## Crystals that contain bromine: screening by minimum direct gap

Which of 8 crystals that contain bromine has a minimum direct gap of 1.7 eV, within 0.1 eV? The minimum direct gap is calculated with PBEsol in VASP 6.6.1, one candidate at a time. Earlier calculations provide the formation energy for all candidates, as shown here.

```
candidate      structure  formation energy (eV/atom)
Ag2BrCl             R-3m                       -0.40
La2I3Br3             P-6                       -1.99
Cs2NaBr3           P-3m1                       -1.79
LiH2BrO             Cmcm                       -1.37
Rb2SnPbIBr5         Pmmm                       -1.27
Cs2SnPbBr2Cl4     I4/mmm                       -1.47
LiCuBrCl            P3m1                       -1.03
RbInBr4           P2_1/c                       -1.26
```

In earlier results for crystals that contain bromine, those whose formation energy is higher mostly have a smaller minimum direct gap. The selection follows this rule, restricted to crystals that contain bromine.

A first calculation for Rb2SnPbIBr5 yields 0.6 eV. This is too low, so a crystal with a lower formation energy is next: Cs2NaBr3, with -1.79 eV/atom. It gives 4.0 eV. Linear estimate: a formation energy of about -1.44 eV/atom. The nearest remaining candidate, Cs2SnPbBr2Cl4 (-1.47 eV/atom), gives 0.8 eV. No untried candidate has a formation energy between -1.79 eV/atom and -1.47 eV/atom, the interval indicated by the search rule and the results obtained. The search stopped after three runs. Closest value: 0.8 eV, for Cs2SnPbBr2Cl4.